The target is a minimum direct gap of 0.648 eV for LuScTa2Se8 (Cm), with a tolerance of 0.020 eV. We vary the biaxial strain in the (010) plane and calculate each setting with PBE in VASP 6.6.1. Only the settings -3, -1.5, 0, +1.5 and +3 % can be computed, and the search is restricted to these values.

The search begins at -3 %, with a result of 0.537 eV. Because the first run already sat at the end of the range and came out too low, every remaining setting lies on one side of it. We therefore continued with 0 % and obtained 0.735 eV. A linear estimate from the last two runs puts the target near -1.3 %. We run at -1.5 %, the closest setting available, and get 0.642 eV. With this result inside the tolerance, the search is complete. It took three runs in total.